## Finding a target volume per atom within crystals that contain cadmium

Which of 15 crystals that contain cadmium has a volume per atom of 19.25 Å³, within 0.40 Å³? I calculate the volume per atom with r2SCAN in VASP, one candidate at a time. Below, the candidates are listed with their known mean atomic mass.

```
candidate,mean atomic mass (u)
Cd2Ag4GeSnS8 (Pm),69.01
Cd2TeS (Pmn2_1),96.12
Cd4TeSe3 (P-43m),101.77
CdCu2 (I4/mmm),79.83
CdTe (wurtzite),120.00
In2CdSnAs4 (I-42m),95.06
BeCdSeS (P3m1),58.11
Ga2CdPbAs4 (I-42m),94.84
Zn2Cd2TeS3 (Pmmm),72.42
Li2CdPb (Heusler),83.37
Mg2Cd4Se3S3 (P-3m1),69.28
CdPb2Te2S (P-3m1),135.68
LaCdPO (R-3m),74.57
CaY4CdSe8 (F-43m),81.42
Cd4CCl4 (I4/mmm),67.05
```

Among crystals that contain cadmium, those with a higher mean atomic mass have mostly shown a larger volume per atom in earlier results. I relied on this when selecting candidates. My first calculation is for LaCdPO and gives 20.42 Å³. The result is too high. I move to a lower mean atomic mass and try Mg2Cd4Se3S3 (69.28 u), which gives 20.77 Å³. The result for Mg2Cd4Se3S3 moved away from the target, against the rule of thumb, so the mean atomic mass is not all that counts. I continue the search. To bring the value down, I pick Cd4CCl4, with a lower mean atomic mass (67.05 u), and get 19.43 Å³. So this crystal is the one I was looking for, found after three runs.